We look for the share of S replaced by Se that brings the density of In2S3 (Cc) to 5.44 g/cm³ within 0.06 g/cm³, using PBEsol in the unnamed plane-wave code. The set of possible settings consists of 0, 33.3, 66.7, 83.3 and 100 % and nothing in between.

At 66.7 %, the first calculation yields 5.08 g/cm³. The value is too low. A single run cannot show the direction, so a second run at 0 % follows and gives 4.25 g/cm³. A straight line through the last two runs reaches the target at about 96 %. The nearest available setting, 100 %, gives 5.44 g/cm³. We accept this result, since it falls within the tolerance around the target 5.44 g/cm³. The search ends after three runs.